**Determination of the pressure at which W4MoC5 (Cm) attains a given lattice parameter a**

For W4MoC5 (Cm), the lattice parameter a depends on the pressure. The aim is to find the setting that gives 7.56 Å within a tolerance of 0.01 Å, and r2SCAN calculations in VASP are used for this. Only a limited set of settings is available for the calculations, namely 0, 5, 10 and 20 GPa.

A starting value of 7.60 Å is obtained at 0 GPa.

It is known that pressure usually shortens the lattice parameters. With the current value too high, the setting is therefore moved to 5 GPa, and 7.57 Å is obtained. The required value, 7.56 Å, is reproduced within the tolerance, and the search is concluded.